The goal is a crystal with a minimum direct gap of 4.674 eV, within 0.200 eV, from among 15 crystals of space group I-4. Each candidate is computed separately using PBE0 in VASP. Prior to the calculations, each structure was relaxed using PBEsol. For all candidates, the mean atomic mass is known in advance. The values are as follows.

```
candidate	mean atomic mass (u)
TiSiO4	23.3
Y2AlGaN4	41.3
AlPO4	20.3
AlPS4	31.0
In2CdSe4	94.0
Mg2SiSnAs4	61.9
YAlAg2H8	28.3
Cu2HgSiSe4	84.0
LiCdPS4	39.8
GaTlCu2S4	66.2
AlPSe4	62.3
AlGaIn2N4	47.8
Al2CuAgSe4	67.7
Mg2SiSnSb4	85.3
SnSiO4	35.1
```

The choice is guided by earlier results for crystals of space group I-4. In these, a higher mean atomic mass mostly accompanies a smaller minimum direct gap. Mg2SiSnSb4 is calculated first and gives a minimum direct gap of 2.037 eV. A value below the target calls for a lower mean atomic mass. The choice is AlGaIn2N4, whose mean atomic mass is 47.8 u, and its result is 2.755 eV. The value lies below the target. Next comes TiSiO4, which has a lower mean atomic mass, namely 23.3 u, and gives 6.874 eV. The last two results, taken on a straight line, point to a mean atomic mass near 36.4 u. The next candidate is therefore SnSiO4, at 35.1 u, which gives 6.104 eV. A value above the target calls for a higher mean atomic mass. The choice is Y2AlGaN4, whose mean atomic mass is 41.3 u, and its result is 4.725 eV. The target was 4.674 eV. This crystal meets it within the tolerance, so the search stops here.